This section determines the strain along [111] under uniaxial stress for which ZnTe (zinc blende) has a volume per atom of 27.408 Å³, with a tolerance of 0.020 Å³. The calculations were done with UPET at the PET-OMAD-S+D3(BJ) level. Calculations are available only at the following settings: 0, +1, +2 and +3 %.

At 0 %, the calculated value is 26.977 Å³.

So far the value is too low. It is known that stretching a crystal usually gives it more volume. The next setting is therefore +1 %, which gives 27.117 Å³.

A straight line through the last two points meets the target at about +3.1 %, so the next run is at +3 %, the nearest available setting. It gives 27.398 Å³.

The deviation from the target is within the tolerance, which ends the search.